## Locating the biaxial strain in the (001) plane that yields a desired band gap for Au2BrCl (I4_1md)

The aim is a band gap of 2.13 eV (tolerance 0.01 eV) for Au2BrCl (I4_1md), to be reached by varying the biaxial strain in the (001) plane. Calculations use PBE+D3(BJ) in GPAW 26.7.0. These calculations start from structures relaxed with PBE. Calculations are available only at -3.6, -2.4, -1.2 and 0 %.

A first calculation at 0 % returns 2.01 eV. The first run used a setting at one end of the available range and gave a value below the target, so only settings on one side remain. The next run, at -2.4 %, gives 2.08 eV. The last two results, joined by a straight line, meet the target at roughly -4.1 %. At -3.6 %, the nearest setting, the calculation yields 2.13 eV. The result is close enough to the target of 2.13 eV, so no further runs are needed.